At which share of K replaced by Cs does the lattice parameter c of K2PO3F (Pnma) come to 10.946 Å, within 0.040 Å? Calculations with PBEsol in VASP answer this. You may choose from 0, 50, 75 and 100 %, and no other settings are possible.

Starting at 50 %, the result is 10.436 Å.

This is too low, and a single run does not show which way to go, so a second run is made at 0 %. It gives 10.052 Å.

Since the last step went the wrong way, we go to 100 % instead and obtain 10.936 Å.

Since this is within the tolerance, no further runs are needed. In total the search took three runs.